This search aims to find which of 15 films that contain cobalt reaches a net spin moment per atom of 1.015 μB, to within 0.060 μB. The calculations use LDA in Quantum ESPRESSO, one crystal after another. The geometry of each crystal came from an earlier relaxation with PBEsol, a method other than the one used for the values here.

Previous calculations supply the starting point here, namely the density of states near the Fermi level of each candidate:

| candidate | crystal structure | film | DOS within 0.2 eV of the Fermi level (states/eV per atom) |
|---|---|---|---|
| CoNi2(0001) | CdI2 type | 18.0 Å | 1.3 |
| FeCo(110) | CsCl type | 9.9 Å | 0.7 |
| CoNiCu(0001) | – | 12 Å, Cu at the surface | 1.0 |
| Co2Ni(0001) | CdI2 type | 6.0 Å | 1.4 |
| FeCoNi(0001) | – | 12 Å, Fe at the surface | 1.4 |
| Co3Ir2(0001) | – | 10 Å, Ir at the surface | 1.1 |
| CoCuSi(110) | – | 8 Å, Cu at the surface | 0.8 |
| Al2CoCu(110) | P4/mmm | 10.1 Å | 0.6 |
| Co2Ru(100) | C2/m | 9.0 Å | 1.3 |
| CdCoIrSi(110) | P4mm | 8.0 Å | 0.8 |
| Co2Cu3(0001) | – | 10 Å, Co at the surface | 1.0 |
| CaCo2As2(101) | – | 7 Å, As at the surface | 0.6 |
| AlCo2Ni(100) | I4/mmm | 7.0 Å | 1.3 |
| AlCo(11-20) | R-3m | 9.4 Å | 1.1 |
| CoNiPt(0001) | – | 12 Å, Pt at the surface | 1.1 |

Earlier results for films that contain cobalt offer a useful guide: among them, a higher density of states near the Fermi level mostly goes with a larger net spin moment per atom. That pattern shapes the choice of which candidate to try.

1. First in line is FeCoNi(0001), with a calculated net spin moment per atom of 1.542 μB.
2. The value lies above the target. A lower density of states near the Fermi level is needed, and Co3Ir2(0001), with 1.1 states/eV per atom, gives 1.046 μB.

The result sits close enough to the target to settle the matter, and the search ends with this crystal after two runs.